## Finding the pressure at which LaGa2Ni (Cmmm) reached a chosen lattice parameter a

We searched for the pressure at which LaGa2Ni (Cmmm) had a lattice parameter a of 4.1251 Å, allowing a deviation of 0.0070 Å. All runs used PBEsol in VASP. We could only run calculations at 0, 3, 6 and 12 GPa, so we limited the search to these settings.

We began with a run at 0 GPa, which gave 4.2036 Å. We were too high at this stage. Since pressure usually shortens the lattice parameters, we moved to 3 GPa, on the side that should correct this. That run gave 4.1605 Å.

The last two runs defined a straight line, which met the target at about 5.5 GPa. We chose 6 GPa as the nearest setting, and it gave 4.1228 Å. This met the target of 4.1251 Å within the tolerance, so we stopped.